Among 11 chlorine-doped crystals, a crystal with a substitution energy of 9.147 eV, within 0.200 eV, is sought. Candidates are calculated one after another with PBEsol, using Quantum ESPRESSO. The following table gives, for each candidate, the change in volume per atom taken from earlier calculations.

```
candidate  crystal structure                                                              defect  change in volume (%)
NaCrS2                  R-3m  Cl-doped, −3% biaxial strain in the (0001) plane, cell of 28 atoms                 -0.09
RhIr3O8                 Cmmm                                          Cl-doped, cell of 24 atoms                  3.75
TiMoC2                  R-3m                                          Cl-doped, cell of 28 atoms                  4.08
TiN                   I4/mmm   Cl-doped, −1% biaxial strain in the (001) plane, cell of 32 atoms                  1.88
HfTiN2                P4/mmm   Cl-doped, +2% biaxial strain in the (001) plane, cell of 32 atoms                  1.06
HfTi3O8                 C222                                          Cl-doped, cell of 36 atoms                  2.07
NbN                  WC type                                          Cl-doped, cell of 36 atoms                  2.33
PbBrF                 P4/nmm                                          Cl-doped, cell of 24 atoms                 -0.92
Y4ZnP4O                P-43m                                          Cl-doped, cell of 40 atoms                  2.05
Al2O3                   R-3c                                          Cl-doped, cell of 40 atoms                  5.56
LiBr               rock salt                                          Cl-doped, cell of 32 atoms                 -1.04
```

Among chlorine-doped crystals, earlier results indicate that a larger change in volume per atom mostly goes with a higher substitution energy. The search uses this as a guide.

The first candidate is Cl-doped TiN, with a calculated substitution energy of 4.587 eV. The result lies below the target. Moving to a larger change in volume per atom, the next candidate is Cl-doped Al2O3 (5.56 %), which gives 9.150 eV. The result matches the target of 9.147 eV within the tolerance, so this crystal is the one sought, found after two runs.